Searching over biaxial strain in the (001) plane for a target volume per atom in HfCo2Si2 (I4/mmm)

Our question: at what biaxial strain in the (001) plane does the volume per atom of HfCo2Si2 (I4/mmm) reach 13.433 Å³, within 0.020 Å³? We answer it with MACE-MPA-0 calculations in MACE. The answer must come from the settings we can actually run. Those are -1.6, -0.8, 0, +0.8 and +1.6 %, and only those.

First try: 0 %. This gives 13.492 Å³. So far the value is too high. Since stretching a crystal usually gives it more volume, the search moves to -0.8 %. That run gives 13.392 Å³. None of the settings gives a result within the tolerance. The target of 13.433 Å³ is bracketed by the neighbours -0.8 % and 0 %. Of these, -0.8 % comes closest, with 13.392 Å³. If we join the two results by a straight line, the target sits at about -0.47 %.